Goal: find the pressure that gives CeTl3F6 (Fm-3m) a mean nearest-neighbour distance of 2.5185 Å, to within 0.0020 Å. Each run is a SevenNet-l3i5 calculation in SevenNet 0.13.0. The search is limited to 0, 0.5, 1, 1.5 and 2 GPa. Runs at other settings are not possible.

First run: 0 GPa, giving 2.5432 Å. The current value is too high, and pressure usually brings the atoms closer together. We therefore try 0.5 GPa and get 2.5337 Å. A straight line through the last two points gives about 1.30 GPa. The nearest available setting is 1.5 GPa. It yields 2.5173 Å. This lies within the tolerance of the target. The search took three runs.